The task was to determine the strain along [010] under uniaxial stress that brings the mean nearest-neighbour distance of CsGaS2 (C2/c) to 2.6706 Å within 0.0008 Å. I used PET-OMat-S in UPET for this. Please keep in mind that the runs are restricted to -1, -0.5, 0, +0.5 and +1 %.

The first run, at 0 %, gave 2.6651 Å. With the result too low, I relied on the fact that stretching a crystal usually moves its atoms apart. That points towards +0.5 %, which gave 2.6683 Å. A linear estimate from the last two runs places the target at about +0.86 %. I ran the nearest available setting, +1 %, and obtained 2.6721 Å. The target of 2.6706 Å falls between the results for the neighbouring settings +0.5 % and +1 %. Since neither result is within the tolerance, no setting qualifies. The best available is +1 %, with 2.6721 Å, and a linear estimate between the two results gives about +0.80 %.